## Which pressure brings the density of MgCu4Sn (F-43m) to its target value

The question for this part of the work was at what pressure the density of MgCu4Sn (F-43m) comes to 7.66 g/cm³, within 0.05 g/cm³. We answered it with PBE calculations in GPAW. Our runs are restricted to 0, 4, 8 and 16 GPa, which means any answer must come from among these points.

A first run at 8 GPa yielded 7.91 g/cm³. Since pressure raises the density, and the value found so far was too high, the search shifted to 4 GPa, where the result was 7.66 g/cm³. This lies within the tolerance, so the search ended here after two runs.